Screening of crystals with the half-Heusler structure for a target volume per atom

The question was which of 11 crystals with the half-Heusler structure would reach a volume per atom of 16.7 Å³, to within 0.2 Å³. To answer it, the volume per atom was calculated for one candidate after another with PBEsol, using GPAW.

Before the search began, the mean atomic mass of each candidate was known. It is given below.

```
candidate	mean atomic mass (u)
LuNiSb	118
NbFeBi	119
NbCoGe	75
ZnAuAs	112
LuPdBi	163
LiZnAs	49
MgPtSb	114
TiPdSn	91
LuNiBi	148
ScPtSb	121
PdMoSi	77
```

Since earlier results for crystals with the half-Heusler structure mostly paired a higher mean atomic mass with a larger volume per atom, this was used to decide which candidate to try.

1. For the first candidate, LuPdBi, the volume per atom was 23.5 Å³.
2. Since the result was above the target, I moved to a lower mean atomic mass and took NbCoGe (75 u). This gave 15.0 Å³.
3. From a straight line through the last two results, the target corresponded to a mean atomic mass of about 93 u. Among the candidates left, TiPdSn was nearest at 91 u. Its result was 19.2 Å³.
4. A linear estimate from the last two results placed the target at a mean atomic mass of about 81 u. The nearest candidate left was PdMoSi (77 u), which gave 16.7 Å³.

Since this was close enough to 16.7 Å³, this crystal was the one looked for and the search ended after four runs.